Finding the biaxial strain in its plane that gives Sn2SeS3 (single layer) a set minimum direct gap

GPAW 26.7.0 calculations with HSE06@PBE guide the search. The target is a minimum direct gap of 1.96 eV for Sn2SeS3 (single layer), within 0.01 eV. We vary the biaxial strain in its plane. We take the structures as relaxed with PBEsol. We can run the calculation only at 0, +1, +2 and +3 %.

We begin with 0 %. This gives 1.91 eV. With the first run placed at the extreme end of the range and its result too low, the search could only move in one direction. +2 % was therefore tried next, giving 2.00 eV. A straight line through the last two runs reaches the target at about +1.1 %. The nearest available setting is +1 %. It gives 1.96 eV. We are within the tolerance now, and the search stops after three runs.

Here are all the runs in order.

```
strain (%)  minimum direct gap (eV)
0                              1.91
2                              2.00
1                              1.96
```